We search 11 crystals of space group Pm that contain nitrogen for one whose band gap equals 0.94 eV within 0.10 eV. Each candidate requires a calculation with LDA, carried out in Quantum ESPRESSO. Before the present calculations, all structures were relaxed with PBEsol. The table below lists the candidates together with their mean atomic mass, which is already known.

<table>
<tr><th>candidate</th><th>mean atomic mass (u)</th></tr>
<tr><td>AlIn2BN4</td><td>40</td></tr>
<tr><td>BaSnC2S2N2Cl2</td><td>44</td></tr>
<tr><td>GaIn3As2N2</td><td>74</td></tr>
<tr><td>Rb2S3N2O3</td><td>34</td></tr>
<tr><td>Rb2Se3N2O3</td><td>48</td></tr>
<tr><td>Zr4HfTiN6</td><td>56</td></tr>
<tr><td>Ga3AlN4</td><td>37</td></tr>
<tr><td>Si5GeN8</td><td>23</td></tr>
<tr><td>Zr3Si2GeN8</td><td>37</td></tr>
<tr><td>YAlIn2N4</td><td>50</td></tr>
<tr><td>Zr4HfWN6</td><td>68</td></tr>
</table>

The choice is guided by earlier results for crystals of space group Pm that contain nitrogen, which show that those with a higher mean atomic mass mostly have a smaller band gap.

Starting with GaIn3As2N2, the band gap is found to be 0.00 eV. Since the value lies below the target, Zr4HfWN6 follows, with its lower mean atomic mass of 68 u. It yields 0.00 eV. Too low. We move to a lower mean atomic mass and take Zr4HfTiN6, whose mean atomic mass is 56 u. The result is 0.00 eV. The value is below the target, which points to a lower mean atomic mass. Accordingly, Rb2Se3N2O3 (mean atomic mass 48 u) is calculated and gives 1.29 eV. From the last two results, a linear estimate places the target near a mean atomic mass of 50 u. YAlIn2N4, with 50 u, is the nearest candidate left and gives 0.40 eV. The rule guiding the search and the values computed so far both point to a mean atomic mass from 48 u to 50 u. Every candidate not yet tried lies outside this interval. The search therefore ends after five runs, with Rb2Se3N2O3 closest at 1.29 eV.